# Finding the biaxial strain in the (111) plane that gives GaAs (zinc blende) a chosen strain normal to the plane

For GaAs (zinc blende), we search for the biaxial strain in the (111) plane that gives a strain normal to the plane of -0.589 %, within 0.100 %, using PET-OMat-S as implemented in UPET 0.3.1. We compute this quantity only at -3, -1.5, +1.5 and +3 %.

At -3 %, the calculation yields 1.392 %. So far the value is too high. The known trend that a crystal that is stretched in a plane usually gets thinner across it points toward -1.5 %, and the run there produces 0.692 %. The straight line through the two most recent points crosses the target at roughly +1.2 %. Running at +1.5 %, as close as the settings allow, gives -0.618 %. This run satisfies the tolerance and completes the search.

For reference, the table below gives each run in chronological order.

| strain (%) | normal strain (%) |
|---|---|
| -3 | 1.392 |
| -1.5 | 0.692 |
| 1.5 | -0.618 |